Finding the thickness of a film with (10-10) faces that gives InN (wurtzite) a desired surface energy

For InN (wurtzite), we searched for the thickness of a film with (10-10) faces that brings the surface energy to 1.175 J/m², allowing a deviation of 0.004 J/m², using PBE as implemented in VASP. Runs are available at 6.2, 9.3, 12.4 and 15.5 Å and at no other settings.

Beginning at 6.2 Å, we find 1.104 J/m².

Because the first run was already at a limit of the range and came out too low, the remaining choices all fall on one side. 12.4 Å was next in line and produced 1.190 J/m².

The results at 6.2 Å and 12.4 Å lie on either side of the target, so 9.3 Å, which lies between them, is the next setting to try. It gives 1.175 J/m².

That result lies within the tolerance, and no further runs were needed. The search took three runs in total.